In this exercise, the pressure is varied until the lattice parameter a of NbB2 (P6/mmm) equals 3.1073 Å within 0.0010 Å. The values are calculated with SevenNet-0 using SevenNet 0.13.0. The search is restricted to the settings at which runs can be performed, namely 0, 2.5, 5 and 10 GPa.

At 0 GPa, the initial run gives 3.1154 Å. We know from physics that pressure usually shortens the lattice parameters. With the present value too high, the appropriate next setting is 5 GPa, and the calculation there gives 3.1000 Å.

A straight line through the last two runs reaches the target at about 2.6 GPa. The nearest available setting is 2.5 GPa, which gives 3.1075 Å. This agrees with the target within the tolerance, and the search concludes.